The band gap of HfSeS (P3m1) as a function of the number of layers

We seek the number of layers at which HfSeS (P3m1) has a band gap of 0.642 eV. A deviation of 0.007 eV is accepted. The band gap is calculated with PBE+D3(BJ), using GPAW. Runs are possible at 1, 2, 3 and 4 layers, and at no other setting.

A first calculation at 4 layers yields 0.589 eV.

The value from the first run is too low. That run used the outermost setting, so nothing lies further in that direction. We therefore turn to 2 layers, and obtain 0.643 eV.

The target of 0.642 eV is thus met. The search required two runs.